The volume per atom of ScInN2 (P4/mmm) depends on the pressure. Using PBEsol in GPAW 26.7.0, we search for the setting that brings it to 11.71 Å³, within 0.01 Å³. The setup permits calculations at 0, 1.5, 3 and 4.5 GPa, and no other values can be chosen.

At 0 GPa, the calculation yields 11.88 Å³.

The value obtained so far is too high. Since pressure lowers the volume per atom, the next run uses 1.5 GPa, which gives 11.80 Å³.

A linear estimate from the last two runs places the target near 3.2 GPa. We therefore run at 3 GPa, the closest setting available, and obtain 11.71 Å³.

This result lies within the tolerance of the target, and the search ends here.